I search 14 crystals of three elements for a minimum direct gap of 1.35 eV, within 0.10 eV, calculating each candidate in turn with PBEsol in Quantum ESPRESSO. The geometries come from a prior relaxation carried out with PBE.

For every candidate, the mean atomic mass is known in advance and given below.

| candidate | structure | mean atomic mass (u) |
|---|---|---|
| TiSiO4 | Pmma | 23.32 |
| ZnSeO4 | P2/c | 34.72 |
| CaTiO3 | I4/mcm | 27.19 |
| ZrHfS4 | I4_1/a | 66.33 |
| BeSiN2 | I-42d | 16.28 |
| Si3SnO8 | C2/m | 27.58 |
| MgZn2O3 | Cmc2_1 | 33.84 |
| SiGe3O8 | C2/m | 31.16 |
| WMoO6 | P4/n | 46.97 |
| Mg5Se2S3 | R3m | 37.56 |
| ZrTiS4 | P-4m2 | 44.56 |
| Mg3CdSe4 | P-43m | 62.65 |
| TaNbO5 | I4mm | 50.55 |
| Si5GeN8 | I-4 | 23.22 |

Earlier results for crystals of three elements show that those with a higher mean atomic mass mostly have a smaller value of minimum direct gap. I use this to choose the next candidate. The first candidate is SiGe3O8, with a minimum direct gap of 1.87 eV. Too high, so I move to a higher mean atomic mass and pick Mg5Se2S3 (37.56 u). The result is 2.53 eV. The rule of thumb fails for Mg5Se2S3: its result is further from the target. So the mean atomic mass does not settle it, and I keep searching. To lower the result, a crystal with a higher mean atomic mass is required, and TaNbO5, with 50.55 u, is selected. It gives 1.27 eV. That matches the target of 1.35 eV within the tolerance, and I stop after three runs.